One candidate at a time, r2SCAN calculations in GPAW give the change in volume per atom of 12 magnesium-doped crystals, until one reaches 0.98 % within 0.09 %.

For each candidate, the distance to the site's neighbours is already known from earlier calculations:

```
candidate  crystal structure                      defect  mean distance to neighbours (Å)
ZnCd3O4                P-43m  Mg-doped, cell of 32 atoms                            1.982
Si4Ge                     Cm  Mg-doped, cell of 30 atoms                            2.573
Si7Ge                   R-3m  Mg-doped, cell of 32 atoms                            2.693
Al3As2P                   Cm  Mg-doped, cell of 36 atoms                            2.539
Al6As5P                   Pm  Mg-doped, cell of 24 atoms                            2.542
CdGeP2                 I-42d  Mg-doped, cell of 32 atoms                            2.534
InAgS2                 I-42d  Mg-doped, cell of 32 atoms                            2.487
Si11Ge                  Pmm2  Mg-doped, cell of 24 atoms                            2.771
AlAs             zinc blende  Mg-doped, cell of 32 atoms                            2.569
AlInAs2                 P3m1  Mg-doped, cell of 36 atoms                            2.597
GaInAs2                  R3m  Mg-doped, cell of 28 atoms                            2.557
Li2AgSn                F-43m  Mg-doped, cell of 32 atoms                            2.932
```

Among magnesium-doped crystals, a larger distance to the site's neighbours mostly goes with a larger change in volume per atom, according to earlier results. This guides the choice of candidates. First calculated is Mg-doped Si7Ge. Its change in volume per atom comes out as 2.05 %. The result is too high, so the next candidate has a smaller distance to the site's neighbours: Mg-doped InAgS2, with 2.487 Å. It gives 0.67 %. The linear estimate from the last two results is a distance to the site's neighbours of about 2.533 Å. The closest remaining candidate is Mg-doped CdGeP2, with 2.534 Å. It gives -0.23 %. For Mg-doped CdGeP2, the result moved the wrong way. The distance to the site's neighbours is therefore not the only factor, and the search continues. To raise the result, the search moves to a larger distance to the site's neighbours, choosing Mg-doped Si4Ge (2.573 Å). Its result is 1.84 %. To lower the result, the search moves to a smaller distance to the site's neighbours, choosing Mg-doped Al3As2P (2.539 Å). Its result is 0.93 %. With this value inside the tolerance, the crystal is the one sought, and the workflow finishes after five runs.